Calculations with PBEsol in Quantum ESPRESSO are used to find the biaxial strain in the (0001) plane at which InAlN2 (R3m) has an elastic constant C33 of 335.62 GPa, within 2.00 GPa. Runs are restricted to -1, -0.5, 0, +0.5 and +1 %.

The search is started at 0 %, where 344.97 GPa is obtained.

This is too high, and one run does not show which way to go, so a second run is made at +0.5 %. It gives 336.35 GPa.

The result is close enough to 335.62 GPa, so the search is ended. In total, two runs were made.